**K3IO (Pm-3m): adjusting pressure to reach a target mean nearest-neighbour distance**

At which pressure does the mean nearest-neighbour distance of K3IO (Pm-3m) reach 2.7661 Å, within 0.0090 Å? We answer this with PET-OMAD-S calculations in UPET. Only the settings 0, 2, 4 and 6 GPa are available, so the search is limited to these values.

At 0 GPa, the first result is 2.8488 Å.

The current value is too high. From physics, pressure usually brings the atoms closer together. That points us to 4 GPa, and the run gives 2.7152 Å.

Following a straight line through the two latest results, the target should lie near 2.5 GPa. The run at 2 GPa, the nearest setting, gives 2.7714 Å.

That result is close enough to the target of 2.7661 Å, and we stop after three runs.

The runs described above are summarized below in the order they were performed.

| pressure (GPa) | mean nearest-neighbour distance (Å) |
|---|---|
| 0 | 2.8488 |
| 4 | 2.7152 |
| 2 | 2.7714 |